The task is to find a crystal with a transverse speed of sound of 5.6 km/s, within 0.1 km/s. There are 11 crystals of space group P-43m that contain phosphorus to choose from. We calculate them one by one with PET-MAD-S 1.6 in UPET.

We already have the volume per atom for all candidates from earlier calculations. They are listed below.

| candidate | volume per atom (Å³) |
|---|---|
| Ga4Sb3P | 26.532 |
| Ga3BP4 | 17.774 |
| Al4AsP3 | 21.093 |
| InB3P4 | 14.890 |
| GaB3P4 | 13.598 |
| Cu4SnP4 | 18.192 |
| Zn3As2P4 | 19.883 |
| Al4P3N | 17.450 |
| In4P3N | 22.785 |
| Y4P2Se3 | 32.014 |
| Y4P2S3 | 29.582 |

Earlier results for crystals of space group P-43m that contain phosphorus show a pattern. Those with a larger volume per atom mostly have a lower transverse speed of sound. We use this to choose the next candidate. We start with In4P3N. The result is 2.4 km/s. Too low. We need a smaller volume per atom, so we take GaB3P4 (13.598 Å³). It gives 5.7 km/s. The result is close enough to 5.6 km/s, and the search stops here.